Which biaxial strain in the (100) plane gives Cd4HgSe5 (I-4m2) a volume per atom of 28.51 Å³, within 0.06 Å³? We address this with Stillinger-Weber calculations in LAMMPS. Calculations are available only at 0, +1, +2 and +3 %.

We begin with +3 %, which gives 28.88 Å³.

The result to date is too high. The next step follows from the fact that stretching a crystal usually gives it more volume. Setting +1 % gives 28.14 Å³.

The last two runs define a straight line. This line meets the target at about +2.0 %. We use +2 %, the nearest available setting, and obtain 28.50 Å³.

This agrees with the target within the tolerance, and the search ends.

The table below gives every run in chronological order.

| strain (%) | volume per atom (Å³) |
|---|---|
| 3 | 28.88 |
| 1 | 28.14 |
| 2 | 28.50 |